The mean nearest-neighbour distance of Bi3SbTe4S2 (Cm) should come to 2.8320 Å, within 0.0070 Å. Calculations in VASP with r2SCAN+rVV10 show at which share of Te replaced by Se this happens. Runs are possible only at 0, 25, 50, 75 and 100 %.

Starting at 50 %, the calculation returns 2.8479 Å. The value lies above the target, and a single point gives no direction. We therefore try 75 % and get 2.8288 Å. The value falls within the tolerance. No further run is needed. Interpolation between the runs gives about 70.8 % for exactly 2.8320 Å.